Search over 10 crystals of space group R3 for a band gap of 4.01 eV, within 0.20 eV. Method: r2SCAN. Program: GPAW. One candidate per run. Relaxation of the structures was done earlier, with LDA. Known mean atomic mass for each candidate:

```
candidate   mean atomic mass (u)
Co3NiSi4                      43
NaLiNb2O6                     31
Ge7C                          65
Sc2AlInO6                     33
NaLiTaNbO6                    40
AlGa2InO6                     38
SiGe7                         67
Mg2TiGeO6                     27
Ge7Sn                         78
Li2TaVO6                      34
```

For crystals of space group R3, earlier results indicate that the band gap is mostly smaller where the mean atomic mass is higher. The search uses this to decide which candidate to try.

First candidate: NaLiTaNbO6, with 3.72 eV. This is too low. The next candidate is AlGa2InO6, whose mean atomic mass is lower, at 38 u. It gives 3.62 eV. The result for AlGa2InO6 moved away from the target, against the rule of thumb. So the mean atomic mass is not all that counts. The search goes on. With the value below the target, a candidate with a lower mean atomic mass is needed, and Li2TaVO6 (34 u) gives 2.71 eV. The rule of thumb fails for Li2TaVO6. Its result lies further from the target. Other things than the mean atomic mass matter too. Search continues. Since the value is too low, Mg2TiGeO6 is chosen next for its lower mean atomic mass, 27 u. It gives 3.89 eV. That matches 4.01 eV. Search done after four runs.